Using the unnamed code with PBEsol, runs at several settings were made to find the isotropic strain at which the shortest interatomic distance of Al2Au (Fm-3m) is 2.574 Å, within 0.008 Å. Only the settings -3, -2.5, -1, 0, +0.5, +1, +1.5, +2, +2.5 and +3 % were available for the runs.

A first run was made at +2 % and gave 2.651 Å. It is known that stretching the lattice lengthens the bonds. As the current value was too high, this pointed towards 0 %, and that run returned 2.599 Å. A straight line through the last two runs reaches the target at about -0.96 %, so the next run was made at the nearest available setting, -1 %, which gives 2.573 Å. Since this result lies within the tolerance, the search was complete after three runs.